Here is how I looked for the pressure that brings the volume per atom of TiTa2NbN4 (P2/m) to 10.186 Å³, within 0.009 Å³. All runs used PBEsol in VASP. For the setting itself, the options are limited to 0, 1.5, 3 and 6 GPa.

At 6 GPa, the first result was 10.052 Å³. With the current value too low, and given that pressure lowers the volume per atom, the sensible next step was 3 GPa. It produced 10.138 Å³. A linear estimate from the last two runs gives about 1.3 GPa. Running at 1.5 GPa, the nearest setting available, gave 10.183 Å³. With that, the target of 10.186 Å³ is met within the tolerance, and the search is done.

Below is a table of all the runs described above, in the order I made them.

```
pressure (GPa)	volume per atom (Å³)
6	10.052
3	10.138
1.5	10.183
```